### Finding the biaxial strain in the (001) plane that gives Ge6TeSe3S2 (P1) a chosen volume per atom

This section determines the biaxial strain in the (001) plane that brings the volume per atom of Ge6TeSe3S2 (P1) to 21.9 Å³ within 0.1 Å³. The calculations use PBEsol in GPAW. The setting must come from the list -3, -2, -1 and 0 %, as these are the only values at which a run is possible.

The first run, at -3 %, gives 21.1 Å³. The value so far is too low. Since stretching a crystal usually gives it more volume, the next run moves to -2 %, which gives 21.3 Å³. The last change points the right way without reaching the target, so we push on to -1 %. There we find 21.6 Å³. A straight line through the last two runs reaches the target at about 0.0 %. The nearest available setting is 0 %, and it gives 21.9 Å³. The result is close enough to the target of 21.9 Å³, so no further run is needed.